The question addressed here is which biaxial strain in the (100) plane yields a strain normal to the plane of 0.28 % for IrWO4 (Cmmm), within 0.06 %. It is answered by LDA calculations in SIESTA. Only the settings -1, -0.5, +0.5 and +1 % could be sampled in the runs.

At -1 %, a value of 0.58 % is obtained. It is known that a crystal that is stretched in a plane usually gets thinner across it. With the value so far too high, -0.5 % was therefore calculated next, giving 0.29 %. The target value, 0.28 %, is thus reached within the tolerance, and the search was stopped.